Calculations with Hartree-Fock, run in VASP, are used to find the biaxial strain in the (110) plane that brings the density of Si (diamond) to 2.33 g/cm³, allowing 0.01 g/cm³ either way. The calculations can only be run at a fixed set of settings, however: -3, -1.5, 0, +1.5 and +3 %.

The first run, at +1.5 %, gives 2.21 g/cm³.

Because stretching a crystal usually lowers its density, a value that is too low points towards −1.5 %. Running that setting yields 2.32 g/cm³. This falls within the tolerance of the target, and the search ends after two runs.